Target for Zn4SeS3 (Pm): a band gap of 2.099 eV, within 0.005 eV. I vary the strain along [001] under uniaxial stress and calculate each setting with LDA in SIESTA. My calculations are restricted to -0.75, 0, +0.75 and +1.5 %, so the answer has to come from those runs.

Run 1, at 0 %, gives 2.070 eV. The value is below the target, but one point is not enough to know which way to go. At +1.5 % I get 2.000 eV. Taking the last two points as a straight line puts the target at roughly −0.62 %, so I go to −0.75 %, the nearest setting. It gives 2.101 eV. That is within the tolerance, so I stop here after three runs.